### Screening crystals of space group P3m1 by volume per atom

The task: find, among 11 crystals of space group P3m1, a crystal whose volume per atom equals 23.1 Å³ to within 0.7 Å³. RPBE calculations in SIESTA handle one candidate at a time.

For each candidate, the mean atomic mass is already known:

```
candidate   mean atomic mass (u)
Si2Sn                      58.29
GaIn2As2N                  77.20
SiSnPbC                    91.50
TiWC                       81.24
Al2GaAs2P                  50.75
Zn2CdHgSe4                 94.96
InNiCu                     79.02
GaIn2Sb3                  110.77
Cd3SnSe2S2                 84.75
MgGeN2                     31.24
AlGa3Sb4                   90.40
```

We let earlier results guide the choice: for crystals of space group P3m1, the volume per atom is mostly larger where the mean atomic mass is higher.

We start with GaIn2As2N, which gives 24.1 Å³. Since the value is too high, we choose Si2Sn, with a lower mean atomic mass of 58.29 u, and obtain 26.1 Å³. The result for Si2Sn moves away from the target, against the rule of thumb, so the mean atomic mass is not all that counts. The search continues. We need a lower mean atomic mass and take Al2GaAs2P, with 50.75 u. It returns 23.5 Å³. This meets the target 23.1 Å³, so this crystal is the one we look for. The search ends after three runs.